**Picking out one of the crystals of space group P-6m2 by its basal-plane thermal expansion coefficient at 300 K**

The aim is to find, among 15 crystals of space group P-6m2, a crystal whose basal-plane thermal expansion coefficient at 300 K is 13.81 ×10⁻⁶/K to within 0.50 ×10⁻⁶/K. Each candidate is calculated in turn with PET-OMAD-S using UPET.

The candidates and their Debye temperatures, as obtained in earlier calculations, are as follows:

\begin{tabular}{lr}
\hline
candidate & elastic Debye temperature (K) \\
\hline
NiRu2Mo & 435.2 \\
ZrHfN2 & 545.3 \\
NbVN2 & 823.9 \\
LaScO3 & 380.6 \\
NiRh3 & 441.2 \\
VWN2 & 638.2 \\
Ta2MoN3 & 562.3 \\
Ta2NbN3 & 584.5 \\
TaVN2 & 678.2 \\
TiWN2 & 668.2 \\
Al2CuAg & 310.1 \\
NiIrRu2 & 448.8 \\
BaScGeH & 285.6 \\
Ta2VN3 & 627.0 \\
Al3Rh & 383.6 \\
\hline
\end{tabular}

In earlier results for crystals of space group P-6m2, those with a higher Debye temperature have mostly had a smaller basal-plane thermal expansion coefficient at 300 K, and this guides the choice here.

First up is NiRu2Mo, with a result of 7.90 ×10⁻⁶/K. As the result lies below the target, the search continues with LaScO3, where the Debye temperature is lower at 380.6 K, and obtains 13.91 ×10⁻⁶/K. This crystal fits the requirement, so no further candidates need to be checked.